At what pressure does HfPbSO2 (P4/mmm) attain a density of 9.645 g/cm³, to within 0.040 g/cm³? Calculations with LDA in VASP 6.6.1 are used to answer this. Calculations are available only at the following settings: 0, 3, 6, 9 and 12 GPa.

The initial setting is 3 GPa. This gives 9.152 g/cm³. The result up to this point is too low. Given that pressure raises the density, the setting 6 GPa is examined next. It gives 9.333 g/cm³.

A linear estimate from the two latest runs gives approximately 11.2 GPa. The nearest available setting is 12 GPa, where the result is 9.661 g/cm³. The result lies within the tolerance, so the search is concluded.

The table that follows lists each of the runs described above, ordered as they were performed.

| pressure (GPa) | density (g/cm³) |
|---|---|
| 3 | 9.152 |
| 6 | 9.333 |
| 12 | 9.661 |